Runs with PET-OMAD-S in UPET are used to find the biaxial strain in the (11-20) plane that brings the mean nearest-neighbour distance of LiHF2 (R-3m) to 1.380 Å, within 0.001 Å. The choice is limited to 0, +1.5, +3 and +4.5 %, since runs are possible only there.

A first run at 0 % yields 1.362 Å.

So far the result is too low, and stretching a crystal usually moves its atoms apart. The search therefore continues with +1.5 %, giving 1.368 Å.

A linear estimate from the last two runs puts the target near +4.5 %. The closest available setting is +4.5 %, which gives 1.380 Å.

This is within the tolerance, so the search ends after three runs.